## Finding the biaxial strain in the (100) plane that gives LaScO3 (C2/m) the mean nearest-neighbour distance we want

We now use Quantum ESPRESSO 7.5 and PBEsol to find out at what biaxial strain in the (100) plane the mean nearest-neighbour distance of LaScO3 (C2/m) comes to 2.095 Å, allowing a tolerance of 0.001 Å. Runs are possible at -1.5, -1, -0.5 and 0 %, and at no other settings in between or beyond these.

Our first calculation is at 0 %. The result is 2.098 Å.

So far the value is too high. Since stretching a crystal usually moves its atoms apart, the next setting to try is −1 %, which gives 2.090 Å.

If we draw a straight line through the last two results, it meets the target at roughly −0.37 %. We therefore run at −0.5 %, the closest available setting, and get 2.094 Å.

That falls within the tolerance, and the search is complete.